Locating the share of Ga replaced by Al at which GaInAsP (I2_12_12_1) reaches a target band gap

The aim is to find the share of Ga replaced by Al that brings the band gap of GaInAsP (I2_12_12_1) to 1.36 eV, within 0.04 eV. We answer this with r2SCAN+D3(BJ) in VASP. The crystal structures come from a prior relaxation with PBEsol. The available settings are limited to 0, 25, 50, 75 and 100 %.

A first run at 25 % gives a value of 1.04 eV. Since one run alone does not reveal the direction and the value is too low, we try 75 % next and obtain 1.48 eV. The last two runs define a straight line that meets the target at about 61 %. We therefore calculate at 50 %, the nearest option, which gives 1.36 eV. The search therefore ends after three runs, since the result falls within the tolerance.